I wanted to know at which pressure the density of InS (I4/mmm) would come to 5.47 g/cm³, within 0.01 g/cm³. This was worked out with PET-OMat-S calculations in UPET 0.3.1. Calculations could be done only for the settings 0, 0.5, 1 and 1.5 GPa, and no values between or beyond these were available.

A first run was made at 1 GPa. It gave 5.42 g/cm³. At this point the value was too low. From physics, pressure raises the density. Following this, 1.5 GPa was run next and gave 5.46 g/cm³. This was within the tolerance of the target, so the search ended.